## Screening crystals that contain lutetium by mean nearest-neighbour distance

Among 10 crystals that contain lutetium, we look for a mean nearest-neighbour distance of 3.0441 Å within 0.0300 Å, running PET-OMat-S calculations in UPET 0.3.1 for one candidate at a time. Each candidate comes with a known mean atomic mass, listed below.

| candidate | structure | mean atomic mass (u) |
|---|---|---|
| Lu5Sn3 | P6_3/mcm | 153.87 |
| LuNbMo4 | F-43m | 108.61 |
| La3LuO6 | P3m1 | 68.77 |
| Lu3CoPt2Bi3 | Imm2 | 177.88 |
| NaLuVO4 | I4mm | 44.70 |
| LuAl7Au3 | R-3c | 86.80 |
| LuYMgOs | F-43m | 119.60 |
| LuCo3Ag2 | P6/mmm | 94.58 |
| LuNi2Si2 | I4/mmm | 69.71 |
| LuCd2Pt | P4/mmm | 148.72 |

Among crystals that contain lutetium, a higher mean atomic mass mostly goes with a larger mean nearest-neighbour distance, according to earlier results. The search uses this to pick candidates.

For NaLuVO4, the first candidate, we get 1.9819 Å.

The last value lies below the target, so the next candidate needs a higher mean atomic mass. We choose Lu5Sn3 (153.87 u), which gives 3.0518 Å.

Lu5Sn3 meets the target with 3.0518 Å, after two runs.